**Searching point defects in crystals that contain antimony for a target substitution energy**

This search asks which of 12 point defects in crystals that contain antimony has a substitution energy of 0.832 eV, within 0.040 eV. We calculate the substitution energy with PBEsol in Quantum ESPRESSO, one candidate at a time.

The following table lists the distance to the site's neighbours for each candidate, taken from earlier calculations.

```
candidate   crystal structure                                                               defect  mean distance to neighbours (Å)
Ti3Sb                   Pm-3n                                           Sn-doped, cell of 32 atoms                            2.899
Na3Sb                P6_3/mmc                                           Sr-doped, cell of 24 atoms                            3.503
CsHgSb               P6_3/mmc                                           Te-doped, cell of 24 atoms                            2.974
Al4Sb3As                P-43m                                           Te-doped, cell of 32 atoms                            2.732
KCdSb                  P4/nmm                                           Ga-doped, cell of 24 atoms                            2.853
MgNi2Sb               Heusler                                           Pb-doped, cell of 32 atoms                            2.725
CdSnSb2                   R3m                                           In-doped, cell of 28 atoms                            2.803
PdSb                NiAs type                                           Zn-doped, cell of 32 atoms                            2.765
K2Hg2BiSb               P-6m2                                           In-doped, cell of 24 atoms                            2.838
LiZn3SbO6                R-3c                                           Cd-doped, cell of 44 atoms                            2.324
Rb2Ca2SbAs               P4mm  Ba-doped, +1.5% biaxial strain in the (001) plane, cell of 24 atoms                            4.023
In4SbAsP2               P-42m                                           Te-doped, cell of 32 atoms                            2.862
```

For point defects in crystals that contain antimony, earlier results link a larger distance to the site's neighbours to a lower substitution energy in most cases, and the choice of the next candidate follows this trend.

1. First, we calculate Te-doped Al4Sb3As and obtain 0.413 eV.
2. Too low, so we choose Pb-doped MgNi2Sb, whose distance to the site's neighbours is smaller at 2.725 Å. Its result is 0.809 eV.

This crystal reaches the target of 0.832 eV within the tolerance, and the search stops.